# Search among crystals of space group Pm for a target maximum zone-centre phonon frequency without LO shift

The task is to find, among 9 crystals of space group Pm, one with a maximum zone-centre phonon frequency without LO shift of 173.54 cm⁻¹ within 10.00 cm⁻¹. The maximum zone-centre phonon frequency without LO shift is calculated with MACE-MPA-0+D3(BJ) in MACE 0.3.16, candidate by candidate.

The bulk modulus of each candidate is known from earlier calculations:

```
candidate    bulk modulus (GPa)
Y2AlGaIn2N6                 169
NiPtRu2Ge4                  175
Ga4Te2SeS                    35
Bi4Te3Se3                    30
GaIn3Sb4                     47
ZrZnAl2N4                   170
AlIn7As2P6                   71
Zn3BeCd4S8                   66
HfSn3Se3S5                   37
```

The choice is guided by earlier results for crystals of space group Pm: there, a higher bulk modulus mostly means a higher maximum zone-centre phonon frequency without LO shift. The first candidate is Ga4Te2SeS, with a maximum zone-centre phonon frequency without LO shift of 280.85 cm⁻¹. Too high. We move to a lower bulk modulus and take Bi4Te3Se3 (30 GPa), which gives 173.97 cm⁻¹. This crystal fits the target within tolerance, so the search stops here.